The question here is which strain along [010] under uniaxial stress gives Ti2As3P2I3 (Cm) a uniaxial stress of 1.371 GPa, within 0.200 GPa. We calculate the uniaxial stress with PBE+D3(BJ), using VASP 6.6.1. Our runs are limited to the settings -3, -1.5, +1.5 and +3 %.

We begin with a run at -1.5 %, which gives -0.935 GPa. So far the result is too low. We know that more stretching needs more tensile stress. This points to +3 %, which yields 1.503 GPa. The result falls within the tolerance, so no further run is needed.